# Finding the pressure that gives ScGaN2 (R-3m) a desired lattice parameter c

This section seeks the pressure at which ScGaN2 (R-3m) attains a lattice parameter c of 14.581 Å, to within 0.020 Å, using PET-OMat-S as implemented in UPET 0.3.1. Calculations are available only at 0, 4, 8 and 16 GPa, so the answer can be given only in terms of these settings.

The first run, at 0 GPa, gives 14.964 Å. The present value is too high. Given that pressure usually shortens the lattice parameters, the appropriate step is towards 8 GPa, and the run at that setting returned 14.761 Å. A linear estimate based on the last two runs puts the target near 15.1 GPa. Since the closest setting available is 16 GPa, the run is made there, with a result of 14.579 Å. The target is met at 16 GPa, where the value comes to 14.579 Å, and three runs were needed in all.